Tuning the maximum zone-centre phonon frequency without LO shift of Ba2ZrTiO6 (P4mm) by strain along [100] under uniaxial stress

We search for the strain along [100] under uniaxial stress that brings the maximum zone-centre phonon frequency without LO shift of Ba2ZrTiO6 (P4mm) to 788 cm⁻¹ within 2 cm⁻¹, using LDA in the unnamed code. Runs are available at -2, -1, 0, +1 and +2 % and at no other setting.

Our first run uses 0 % and returns 777 cm⁻¹. The value lies below the target. With only one run, the direction is unclear, so a second run at +1 % follows and gives 765 cm⁻¹.

From the last two runs, a linear estimate puts the target at about -0.9 %. The run at -1 %, the nearest available setting, returns 788 cm⁻¹. This meets the target: at -1 %, the value is 788 cm⁻¹, after three runs in total.